At which biaxial strain in the (0001) plane does the strain normal to the plane of SiO2 (P6_222) reach -2.616 %, within 0.200 %? We answer this with PBE+D3(BJ) calculations in SIESTA 5.4.2. Only a fixed set of settings can be used. These are -2, -1, +1 and +2 %.

At +1 %, the first run gives -1.239 %.

From physics we know that a crystal that is stretched in a plane usually gets thinner across it. The current value is too high, so we move to +2 %. The result is -2.515 %.

This meets the target. The search is over after two runs.